**Matching a wanted electron affinity within films with (0001) faces that contain oxygen**

This section describes a search over 10 films with (0001) faces that contain oxygen. The target is an electron affinity of 3.156 eV, with a tolerance of 0.100 eV, and each electron affinity is computed with PBEsol in Quantum ESPRESSO, one candidate at a time.

Earlier calculations provide the band gap of every candidate, as summarized in the following table.

```
candidate	crystal structure	film	band gap (eV)
In2O3(0001)	R-3c	14.6 Å	1.208
ScAl5O9(0001)	–	13 Å, Sc at the surface	1.854
MgTiO3(0001)	R-3	9.2 Å	3.659
Si5Se2O8(0001)	–	9 Å, Se at the surface	2.377
GaInO3(0001)	R-3	9.4 Å	1.908
CdSnO3(0001)	R-3	5.0 Å	1.983
MgTi2SnO6(0001)	–	9 Å, Sn at the surface	2.885
SnO2(0001)	P3_221	6.3 Å	1.428
MgGeO3(0001)	R-3	18.3 Å	3.820
AlGaO3(0001)	R-3	4.4 Å	2.851
```

In films with (0001) faces that contain oxygen, as earlier results show, the electron affinity mostly decreases as the band gap becomes larger. This served as our guide in the search. The search begins with MgGeO3(0001). Its electron affinity is 2.007 eV. The result is below the target. We therefore pick MgTi2SnO6(0001), whose band gap is smaller at 2.885 eV, and obtain 2.967 eV. A straight-line estimate through the latest two results gives a band gap of about 2.701 eV. Of the candidates not yet calculated, AlGaO3(0001) lies nearest, at 2.851 eV, and yields 3.088 eV. Since this crystal meets the target, we stop here.